### Tuning the minimum direct gap of Zr2HfS6 (P-3m1) through the shear strain between [1-100] and [11-20]

To find the shear strain between [1-100] and [11-20] at which Zr2HfS6 (P-3m1) attains a minimum direct gap of 1.77 eV, within 0.01 eV, we performed a series of r2SCAN+D3(BJ) calculations with GPAW 26.7.0. Since runs are possible only at 0, +0.75, +1.5 and +2.25 %, the answer is restricted to these values.

The search started from 0 %, which gives a value of 1.80 eV. With the first run at the edge of the range giving too high a value, the search could continue in one direction only, and the run at +1.5 % then gave 1.75 eV.

A straight line through the last two results reaches the target at about +0.90 %. The nearest available setting is +0.75 %, which gives 1.77 eV. The result is thus within the tolerance, and the search concluded after three runs in total.

The table below lists all of the runs described above in the order in which they were performed.

```
strain (%)  minimum direct gap (eV)
0                              1.80
1.5                            1.75
0.75                           1.77
```